Finding a target band gap among crystals that contain indium

Which of 10 crystals that contain indium has a band gap of 0.5 eV, within 0.1 eV? This is answered by calculating the band gap of one candidate at a time, with rSCAN in VASP 6.6.1. All crystal structures in this set come from an earlier relaxation with PBE. The search uses the mean atomic mass of each candidate, already known and given in this table.

```
candidate   structure  mean atomic mass (u)
AlGa2InO6          Cm                  37.7
GaIn4Sb5          R3m                 113.8
YIn2N3           Immm                  60.1
AlGa2InSe6         Cm                  75.5
InB2N3             Cm                  29.7
InCuO2           R-3m                  52.6
In8AgAu          C222                 122.3
In5AsP4           R3m                  77.3
In8NiAu          C222                 117.4
GaInSbAs         Pmm2                  95.3
```

Within crystals that contain indium, previous results show an opposite trend between the two properties: as the mean atomic mass increases, the band gap mostly decreases. The next candidate is chosen with this in mind. The first candidate is AlGa2InO6, and its band gap comes out as 2.8 eV. The last result is too high, so a crystal with a higher mean atomic mass is next: GaIn4Sb5, whose mean atomic mass is 113.8 u. It gives 0.0 eV. By a linear estimate from the last two results, the target corresponds to a mean atomic mass near 100.2 u. The closest remaining candidate is GaInSbAs (95.3 u), which yields 0.0 eV. The last result is too low, so a crystal with a lower mean atomic mass is next: In5AsP4, whose mean atomic mass is 77.3 u. It gives 0.5 eV. It matches the target of 0.5 eV, so the search ends here.